The question is at which shear strain between [010] and [100] the mean nearest-neighbour distance of Co2SiGe (P2_1) reaches 2.3327 Å, within 0.0007 Å. Calculations with MACE-MPA-0 in MACE 0.3.16 are used to answer it. It should be recorded that runs were possible at 0, +1.8, +3.6 and +5.4 % and at no other settings.

The first run, at +1.8 %, gave 2.3377 Å.

The value exceeds the target, and one run alone does not indicate the direction. A second run at +3.6 % gave 2.3330 Å. This result falls within the accepted tolerance around the target of 2.3327 Å. No further setting was tested.